# The electron mean free path at 300 K of crystals that contain magnesium: a screening for a specified value

From a set of 9 crystals that contain magnesium, a crystal with an electron mean free path at 300 K of 6.09 nm, within 0.50 nm, is to be found. For this, PBEsol calculations in the unnamed plane-wave code are carried out on one candidate after another. The following table gives, for each candidate, the Drude plasma energy taken from earlier calculations.

```
candidate,structure,Drude plasma energy (eV)
MgAgSn,half-Heusler,6.679
MgNbPt2,P4/mmm,5.530
MgScZn2,Heusler,5.522
MgB2,P6/mmm,7.125
MgAuSn,P6_3mc,6.015
Mg2Ni3B,R-3m,3.982
MgScAg2,Heusler,5.377
Ca3MgO,Pm-3m,3.588
Y3Mg2Zn,P-3m1,3.011
```

Among crystals that contain magnesium, earlier results indicate that a higher Drude plasma energy mostly goes with a longer electron mean free path at 300 K. The search uses this as a guide.

Beginning with Y3Mg2Zn, the calculation yields an electron mean free path at 300 K of 2.16 nm. This is below the target, so a crystal with a higher Drude plasma energy is taken next. The choice is Mg2Ni3B, whose Drude plasma energy is 3.982 eV, and it gives 6.07 nm. With this result inside the tolerance, the search identifies this crystal as the one sought.